# Matching a wanted band gap within crystals that contain zinc

Among 11 crystals that contain zinc, we search for one whose band gap is 1.236 eV within 0.070 eV. The candidates are calculated one by one with LDA, using CP2K.

The mean atomic mass is known beforehand for all candidates and is given in the following table.

```
candidate           mean atomic mass (u)
MnZnTe2 (Cm)                       93.88
ZnCdTe2 (R-3m)                    108.25
CaZnO2 (P-4m2)                     34.36
Zn2PBr (P-6m2)                     60.41
MgZnTe2 (R-3m)                     86.22
ZnF2 (rutile)                      34.46
ZnCdSn2O4 (Imm2)                   59.90
Ca2ZnN2 (I4/mmm)                   34.71
MgZn2CdS4 (Cm)                     49.46
ZnIn2O4 (spinel)                   51.29
Zn3CdTe2Se2 (P3m1)                 90.21
```

In crystals that contain zinc, as earlier results show, the band gap mostly decreases as the mean atomic mass becomes higher. This served as our guide in the search.

For Zn2PBr, the first candidate, the calculated band gap is 0.000 eV. Too low, so we move to a lower mean atomic mass. The candidate ZnF2 has 34.46 u and gives 3.313 eV. A linear estimate from the last two results gives a mean atomic mass of about 50.73 u. The closest remaining candidate is ZnIn2O4, at 51.29 u. It gives 1.273 eV. This crystal is the one the search was after. Finding it took three runs in total.